Finding the pressure that gives Al4Sb3As (Cmmm) the wanted density

The goal is a density of 5.939 g/cm³ for Al4Sb3As (Cmmm), with a tolerance of 0.020 g/cm³, and the setting we vary is the pressure. Each run is a PBEsol calculation in VASP. We can only run the calculation at a fixed set of settings, namely 0, 2, 4 and 6 GPa.

At 0 GPa, the first calculation comes out at 5.521 g/cm³. The current value is too low. It is known that pressure raises the density. Following that, the next setting is 2 GPa, with a result of 5.675 g/cm³. A linear estimate from the last two points puts the target near 5.4 GPa. So we go to 6 GPa, the closest available setting, and get 5.946 g/cm³. So the result falls within the tolerance, and the search is finished after three runs.